Our aim was to identify, among 15 crystals of two elements, a crystal with a mean nearest-neighbour distance of 2.771 Å to within 0.030 Å. Each candidate's mean nearest-neighbour distance was calculated in turn with r2SCAN+rVV10 in the unnamed code.

Below, each candidate appears with its mean atomic mass, which was available from the outset.

\begin{tabular}{lrr}
\hline
candidate & structure & mean atomic mass (u) \\
\hline
SiS2 & P2\_1/c & 30.7 \\
Sn7C & P-43m & 105.4 \\
RuSi & P2\_13 & 64.6 \\
CoSi2 & fluorite & 38.4 \\
InP & wurtzite & 72.9 \\
Nb3Ga & Pm-3n & 87.1 \\
Cu4Mo & I4/m & 70.0 \\
RuO2 & rutile & 44.4 \\
Cd3Pd & Cu3Au type & 110.9 \\
SiGe & zinc blende & 50.4 \\
ZrN & rock salt & 52.6 \\
Pd3Sn & I4/mmm & 109.5 \\
HfPd3 & R-3m & 124.4 \\
Ag3Au & Cu3Au type & 130.1 \\
ZrC & zinc blende & 51.6 \\
\hline
\end{tabular}

Since earlier work on crystals of two elements found that a higher mean atomic mass usually accompanies a larger mean nearest-neighbour distance, the candidates were chosen with this in mind. The search opened with SiS2, which gave 2.131 Å. Since the value lay below the target, the next candidate was Sn7C, which has a higher mean atomic mass of 105.4 u, and its calculation returned 2.495 Å. With the value below the target, we moved to Ag3Au, whose mean atomic mass of 130.1 u is higher, and found 2.884 Å. A straight line through the last two results puts the target at a mean atomic mass of about 122.9 u. Of the remaining candidates, HfPd3 comes nearest with 124.4 u, and it gave 2.776 Å. With this result the sought crystal had been found, and no further candidates were examined.